Which crystal fits? A target effective hole mass among crystals of space group Pmm2

We search 9 crystals of space group Pmm2 for an effective hole mass of 1.502 mₑ, within 0.060 mₑ. Each candidate needs its own calculation. These use r2SCAN in VASP 6.6.1. The atomic positions and cells had already been relaxed with PBE.

We start from known values. The table shows the band gap of each candidate, taken from earlier calculations.

| candidate | band gap (eV) |
|---|---|
| Sc5In3N8 | 1.33 |
| CsLiTa2O6 | 3.23 |
| Al3B3AsP5 | 0.92 |
| Cd2Hg2SeS3 | 0.30 |
| KScHf2O6 | 3.33 |
| Li2TiWO6 | 1.56 |
| Mn4TeSe3 | 0.76 |
| AlGaSbP | 0.50 |
| Al3Ga3AsP5 | 1.73 |

The choice is guided by earlier results for crystals of space group Pmm2. In those, the band gap and the effective hole mass mostly increase together. A larger band gap therefore points to a larger effective hole mass.

First comes Al3B3AsP5. The calculated effective hole mass is 0.308 mₑ.

We are below the target. Next is CsLiTa2O6, with a larger band gap of 3.23 eV. Its result is 1.465 mₑ.

This crystal meets the tolerance. The search ends after two runs.